The question here is which of 12 crystals that contain ruthenium reaches a density of states near the Fermi level of 0.30 states/eV per atom, give or take 0.03 states/eV per atom. We calculated the density of states near the Fermi level one candidate at a time, using PBE in FLEUR. Before these calculations, the crystal structures had been relaxed with PBEsol.

We already have the mean atomic mass for all candidates. It is given in the following table.

```
candidate    structure  mean atomic mass (u)
TaCoRuMo          Pmmm                 109.2
RuMoCN           P-6m2                  55.8
InRu2W         Heusler                 125.2
Ti2Ta2NbRu5     P4/mmm                 105.6
Ta2Ru2CN3         C2/m                  77.3
Rh3Ru7            P3m1                 101.6
Ti2NbRu3        P4/mmm                  82.0
Al2RhRu        Heusler                  64.5
RuSn2           I4/mcm                 112.8
PtRu3             R-3m                 124.6
Cu3Ru             C2/m                  72.9
CoRu              P3m1                  80.0
```

For crystals that contain ruthenium, a higher mean atomic mass usually goes along with a higher density of states near the Fermi level, based on earlier results. This helped us choose the next candidate.

The first candidate is Ti2NbRu3, and its density of states near the Fermi level comes out as 0.55 states/eV per atom. The value is above the target, so we picked Al2RhRu, which has a lower mean atomic mass (64.5 u). Its result is 0.28 states/eV per atom. So this is the crystal we were looking for.